The question is which of 9 crystals of space group I-4m2 has an effective hole mass of 2.03 mₑ, within 0.10 mₑ. We calculate the effective hole mass with PBE in GPAW 26.7.0, one candidate at a time. Before these calculations, the structures had already been relaxed with PBEsol. We start from the minimum direct gap of each candidate, which earlier calculations provide:

| candidate | minimum direct gap (eV) |
|---|---|
| BaLiGaP2 | 0.5 |
| Ga3AsP2 | 1.4 |
| AlGa2As2P | 1.4 |
| Al3AsP2 | 1.9 |
| In3AsP2 | 0.3 |
| YTaO4 | 3.1 |
| HfSi2SnO8 | 3.0 |
| YNbO4 | 2.4 |
| ZrHfSiGeO8 | 5.0 |

Among crystals of space group I-4m2, a larger minimum direct gap has mostly gone together with a larger effective hole mass in earlier results. That trend helps decide which candidate to try next.

The search begins with Ga3AsP2, with an effective hole mass of 0.18 mₑ. Too low. We therefore moved to a larger minimum direct gap and took YTaO4, with 3.1 eV. It yields 2.88 mₑ. Drawing a straight line through the last two results, we expect the target at a minimum direct gap of roughly 2.6 eV. YNbO4, with 2.4 eV, is the nearest remaining candidate and gives 2.85 mₑ. The result is above the target, which points to a crystal with a smaller minimum direct gap. Next is Al3AsP2 (1.9 eV), giving 0.31 mₑ. After four runs, we stop here without a suitable crystal. To meet the target of 2.03 mₑ, the minimum direct gap should lie between 1.9 eV and 2.4 eV, as both our results and the search rule indicate. No remaining candidate has minimum direct gap in that interval. The closest we came was YNbO4, with 2.85 mₑ.